This search looks for the pressure that brings the density of InPd (CsCl type) to 10.949 g/cm³, within 0.030 g/cm³, using PET-OMAD-S in UPET. We can run at 0, 3, 6 and 9 GPa, nothing in between.

The first run, at 0 GPa, gives 10.724 g/cm³. Next run: 3 GPa, chosen because the value is too low and pressure raises the density. It gives 10.967 g/cm³. This is within the tolerance, so the search ends. By interpolation between the runs, the setting for exactly 10.949 g/cm³ is about 2.78 GPa.